We want to know at which biaxial strain in the (001) plane the minimum direct gap of Si (Cmcm) comes to 0.50 eV, give or take 0.01 eV. The calculations were done with PBE in GPAW. Keep in mind that we can run it at -2.25, -1.5, -0.75 and 0 %, and at no other setting.

I started at 0 %, which gave 0.60 eV. The first run was at one end of the available settings, and its result came out too high. That leaves only the settings on one side, so the next run used −1.5 %, which gives 0.54 eV.

Drawing a straight line through the last two results puts the target at roughly −2.50 %. The closest setting I could use was −2.25 %, and it gave 0.50 eV. That meets the target within the tolerance, so there was no need to go further. In all, the search used three runs.